Screening crystals that contain gallium by longitudinal speed of sound

Which of 10 crystals that contain gallium has a longitudinal speed of sound of 2.8 km/s, to within 0.1 km/s? The longitudinal speed of sound is calculated with PET-OMat-S in UPET, one candidate at a time. From earlier calculations, the candidates have the following values of mean nearest-neighbour distance.

```
candidate    structure  mean nearest-neighbour distance (Å)
Ga5Sb4As            Cm                                 2.61
TiGa12            Im-3                                 2.82
Al2GaAs3         P-3m1                                 2.66
YGaInAs3          C2/m                                 2.78
YGaN2            P-4m2                                 2.09
Ga2InBi3         I-4m2                                 2.84
GaCuHg2Se3S         Cm                                 2.45
ScAl2GaN4           Cm                                 1.93
AlGa3Sb2As2       Fmm2                                 2.56
AlGaIn2P4         Pmm2                                 2.44
```

Earlier results for crystals that contain gallium show that those with a larger mean nearest-neighbour distance mostly have a lower longitudinal speed of sound. This guides the choice here, though the rule is drawn from crystals that contain gallium only.

Starting with TiGa12, the result is 3.4 km/s. Too high. The next candidate should have a larger mean nearest-neighbour distance, so Ga2InBi3 (2.84 Å) is tried. It gives 2.8 km/s. This is the crystal that was looked for, so the search ends here.